A crystal with a wanted minimum direct gap among crystals of space group Cm

Among 13 crystals of space group Cm, we search for one with a minimum direct gap of 3.5 eV within 0.1 eV, calculating each candidate separately with WC in SIESTA. Earlier calculations give the following values of volume per atom for the candidates.

```
candidate    volume per atom (Å³)
Al2SiGeO7                  10.543
Zn3CdTe4                   30.109
Si5Ge6Sn                   22.829
Mg3Zn3Cd2O8                13.024
Mg7Te5SeS                  30.790
Zn3CdSe4                   24.291
BaSrTi2O6                  12.244
Zn3CdO4                    12.814
Zn3CdS4                    20.895
Al5InN6                    11.335
V2O5                       11.937
Sc2AlGaO6                  11.033
Al4SbP3                    22.720
```

Here we rely on earlier results for crystals of space group Cm, in which a larger volume per atom mostly goes together with a smaller minimum direct gap. Starting with Zn3CdS4, the calculation gives a minimum direct gap of 1.9 eV. Too low, then. Next is Al2SiGeO7, whose volume per atom of 10.543 Å³ is smaller, and it yields 3.4 eV. This is the crystal we were looking for, so the search ends.